Adjusting pressure in Sr2Zr2P3Cl3 (Amm2) until the density matches the target

I am searching for the pressure that brings the density of Sr2Zr2P3Cl3 (Amm2) to 4.12 g/cm³, within 0.01 g/cm³. Each run is a PET-OMAD-S calculation in UPET. Runs are possible at 0, 0.5, 1 and 2 GPa and at no other setting.

Run 1 at 1 GPa: 4.03 g/cm³.
Result is too low. From physics, pressure raises the density. Next I ran 2 GPa, and it gave 4.12 g/cm³.
Good enough: the result is within tolerance, and I made two runs in total.